The question here is at which pressure the mean nearest-neighbour distance of Al6AsP5 (P-4m2) reaches 2.369 Å, within 0.002 Å. Calculations with PBE+D3(BJ) in SIESTA 5.4.2 are used to answer it. Calculations are available only at the following settings: 0, 1, 2, 3 and 4 GPa.

We begin at 0 GPa and obtain 2.379 Å.

With the result too high, we can rely on a simple physical fact: pressure usually brings the atoms closer together. The setting that this suggests next is 1 GPa, and it gives 2.370 Å. With that, the target is met within the tolerance, and the search ends.